Screening crystals that contain aluminium for a chosen value of the minimum direct gap

We have 12 crystals that contain aluminium and want one with a minimum direct gap of 0.530 eV, give or take 0.100 eV. The minimum direct gap is obtained from PBE calculations in Quantum ESPRESSO 7.5, for one candidate after another.

The mean atomic mass is already known for every candidate and is listed below.

```
candidate,mean atomic mass (u)
Al2Ga3P5 (I-4m2),41.80
Sc3AlIn2N6 (C2/m),39.63
Al2GaSbAs2 (I-4m2),65.88
AlN (rock salt),20.49
AlGaInN3 (Imm2),42.26
Y2Sc2Al3N7 (R-3m),31.91
NaAlSiO4 (P6_3),20.29
Al2Ga5InAs8 (Cm),69.80
LuYAl2O6 (I-42m),41.38
Y2AlGaN4 (P3m1),41.32
Al5Ga3N8 (P-4),28.51
BaZrAl2O6 (I-42m),37.85
```

Earlier results for crystals that contain aluminium show that those with a higher mean atomic mass mostly have a smaller minimum direct gap. This guides the choice of the next candidate.

1. We start with AlN, whose minimum direct gap comes out as 5.332 eV.
2. That is too high, so next we take a crystal with a higher mean atomic mass: Al2Ga5InAs8, whose mean atomic mass is 69.80 u. It gives 0.185 eV.
3. From a straight line through the last two results, the target should lie at a mean atomic mass of about 66.49 u. Among the remaining crystals, Al2GaSbAs2 is closest with 65.88 u. Its result is 0.759 eV.

The search ends without a match. On the results so far and the rule guiding the search, the crystal sought should have a mean atomic mass between 65.88 u and 69.80 u, yet none of the untried candidates falls in that range. The closest result was that of Al2GaSbAs2, at 0.759 eV.